Volume per atom of MgSiN2 (I-42d) as a function of strain along [110] under uniaxial stress

The strain along [110] under uniaxial stress required for MgSiN2 (I-42d) to have a volume per atom of 10.51 Å³, within a tolerance of 0.01 Å³, is found through a series of PET-MAD-S 1.6 calculations in UPET. Runs can be carried out at -2.25, -1.5, -0.75 and 0 %, and at no other setting.

At -2.25 %, the initial run gives 10.48 Å³. It is known that stretching a crystal usually gives it more volume. As the result so far is too low, the search moves to -1.5 %, where the value is 10.51 Å³. With the result inside the tolerance, the search is complete after two runs.